A search through crystals that contain silver for a specific elastic constant C13

We have 12 crystals that contain silver and want the one whose elastic constant C13 is 15.6 GPa, give or take 3.0 GPa. Each candidate is calculated separately with PET-OMat-S in UPET 0.3.1.

Earlier calculations give the following formation energies for the candidates:

| candidate | structure | formation energy (eV/atom) |
|---|---|---|
| Rb3Ag3As2 | R-3m | -0.340 |
| TiCuAgW | P4mm | 0.228 |
| CuAg3Sn4 | P-3m1 | 0.024 |
| NiCu2Ag | I-4m2 | 0.125 |
| CuAgIr | P3m1 | 0.174 |
| Sc2AlAg5 | R-3m | -0.260 |
| BaGa4Ag3 | P4/mmm | -0.192 |
| NiAgAu4Sn6 | P3m1 | -0.169 |
| In2Ag2Bi | P3m1 | 0.048 |
| Ni3CuAg2 | P3m1 | 0.209 |
| EuCo3Ag2 | P6/mmm | 0.171 |
| CoAg2Sn | P4/nmm | 0.086 |

Among crystals that contain silver, a higher formation energy has mostly gone together with a higher elastic constant C13 in earlier results, and we can use that to pick candidates. For CuAg3Sn4, the first one tried, the elastic constant C13 is 41.7 GPa. Too high. A lower formation energy should help, so NiAgAu4Sn6 is next, with a formation energy of -0.169 eV/atom, and it gives 52.5 GPa. So NiAgAu4Sn6 didn't follow the trend. Its result is further off, and the formation energy is evidently not all that counts. To bring the value down, the next candidate needs a lower formation energy. That is Rb3Ag3As2, with -0.340 eV/atom, which gives 15.9 GPa. So this crystal is the one, found after three runs.